Searching among single layers for a target ionisation energy

The search covers 14 single layers, of which one with an ionisation energy of 5.7 eV, to within 0.1 eV, is required. Each candidate is calculated individually with HSEsol in VASP. The crystal structures had been relaxed beforehand with PBEsol.

The table below lists the band gap of each candidate, taken from earlier calculations.

```
candidate   band gap (eV)
Bi2TeSe2              1.6
Bi4Sb2S9              1.2
ZrHfTiSnS8            1.4
Zr2SeS3               1.4
CuF2                  4.7
SbAsTe2S              0.8
MgO                   4.4
Al2SeS                2.8
GaCl3                 5.5
HfS2                  1.9
CdGeBr2Cl4            3.5
Hf6Te5SeS6            0.9
ZrHfSe2S2             1.1
RbI                   5.0
```

For single layers, earlier results suggest that a larger band gap usually accompanies a higher ionisation energy, and the candidates are chosen with this in mind.

The first calculation, for Bi4Sb2S9, gives an ionisation energy of 6.4 eV.

The result lies above the target. A candidate with a smaller band gap is therefore selected, namely Hf6Te5SeS6, at 0.9 eV, and its calculation yields 5.7 eV.

This crystal is therefore the one sought, and the search ends.